The question is which of 11 crystals of two elements comes within 10.00 K of a Debye temperature of 1166.55 K. Calculations with SevenNet-0 in SevenNet 0.13.0 check one candidate at a time. The mean atomic mass of each candidate, known beforehand, appears below.

| candidate | structure | mean atomic mass (u) |
|---|---|---|
| ScCu | CsCl type | 54.25 |
| SnTe | rock salt | 123.16 |
| SiO2 | P4_2/mnm | 20.03 |
| Ni3Pd | Pmmm | 70.62 |
| Ga2O3 | R-3c | 37.49 |
| TiMo | Cmmm | 71.91 |
| NiRu2 | P-3m1 | 86.94 |
| HfO2 | Pca2_1 | 70.16 |
| Ta3Mo2 | R-3m | 146.95 |
| NbW3 | P4/mmm | 161.11 |
| Cu2Ge | antifluorite | 66.57 |

The choice follows a trend seen in earlier results for crystals of two elements. Those with a higher mean atomic mass mostly have a lower Debye temperature.

1. The search begins with SnTe, whose Debye temperature is 213.15 K.
2. Since the value is too low, we choose SiO2, whose mean atomic mass is lower at 20.03 u. Its result is 1165.77 K.

This is the crystal sought. The search takes two runs in all.